At which shear strain between [100] and [001] does the mean nearest-neighbour distance of Si3C (P-4m2) reach 2.037 Å, within 0.001 Å? This is answered here by calculations with PET-MAD-S 1.6 in UPET 0.3.1. Keep in mind that runs exist only for 0, +0.75, +1.5 and +2.25 %, so the answer must be one of these settings.

A first calculation at 0 % yields 2.046 Å. The search began at one boundary of the settings, where the value proved too high. Moving to the only side left, it tries +1.5 % and finds 2.040 Å. A straight line through the last two runs reaches the target at about +2.25 %. The nearest available setting is +2.25 %, which gives 2.037 Å. This is within the tolerance, so the search ends here.